### Locating a crystal with a chosen transverse speed of sound among crystals that contain indium

Among 10 crystals that contain indium, we seek one whose transverse speed of sound equals 3.9 km/s within 0.1 km/s. The transverse speed of sound is computed with PBEsol in the unnamed code, for a single candidate per run. For every candidate, the mean atomic mass is known beforehand. It is given in the following table.

| candidate | structure | mean atomic mass (u) |
|---|---|---|
| In2ICl | C2/m | 98.0 |
| YAlIn2O6 | R3 | 44.2 |
| GaIn2As2N | I-4m2 | 77.2 |
| Al3In3SbAs4P | Cm | 73.2 |
| Ga4In2Sb3As3 | P3m1 | 91.5 |
| InAgTeSe | Pmm2 | 107.3 |
| InTlTeS4 | I-4 | 82.1 |
| Al2Ga3InAsN5 | P3 | 43.6 |
| GaIn5SbP5 | Pmm2 | 76.7 |
| GaIn3Te4 | Cmmm | 115.6 |

Previous results for crystals that contain indium suggest a rule we can use here: a higher mean atomic mass mostly comes with a lower transverse speed of sound. We pick candidates accordingly.

1. Run 1: GaIn2As2N, which gives 2.4 km/s.
2. The result is below the target. We therefore choose a candidate with a lower mean atomic mass, namely Al2Ga3InAsN5 (43.6 u), and obtain 3.8 km/s.

This value matches the target of 3.9 km/s, so the crystal is the one sought, and we stop here.